Which of 13 crystals that contain scandium has a formation energy of -3.20 eV/atom, within 0.10 eV/atom? Candidates were calculated one at a time with PBEsol in CP2K.

For each candidate the mean nearest-neighbour distance was known from earlier calculations, as listed in the following table.

| candidate | structure | mean nearest-neighbour distance (Å) |
|---|---|---|
| ScAlO3 | R-3c | 1.9162 |
| ScAlGa2N4 | P-4m2 | 1.9629 |
| ScTaPb2O6 | Pmm2 | 2.0696 |
| LuScTi2O7 | C2/c | 1.8830 |
| MgSc2C2 | P-3m1 | 2.3486 |
| Sc2AlGaS5O | Cm | 2.2491 |
| LuScTaNbO8 | P2 | 1.9520 |
| ScIrSb | P-62m | 2.7443 |
| Y3Sc2GaN6 | Cm | 2.2322 |
| Sc2GaN3 | C2/m | 2.1767 |
| ScIn3O6 | Cm | 2.0820 |
| ScAlO3 | R3c | 1.9198 |
| Sc2TaN3O | Immm | 1.9416 |

The candidates were ordered using earlier results for crystals that contain scandium: in those, a larger mean nearest-neighbour distance mostly meant a higher formation energy.

ScIn3O6 came first and gave a formation energy of -2.01 eV/atom.

Too high, so the search moved to a smaller mean nearest-neighbour distance, choosing LuScTi2O7 at 1.8830 Å. It gave -3.37 eV/atom.

A straight line through the last two results put the target at a mean nearest-neighbour distance of about 1.9079 Å. Of the candidates left, ScAlO3 (R-3c) came nearest, at 1.9162 Å, and gave -3.26 eV/atom.

This crystal met the target within the tolerance, so the search ended here.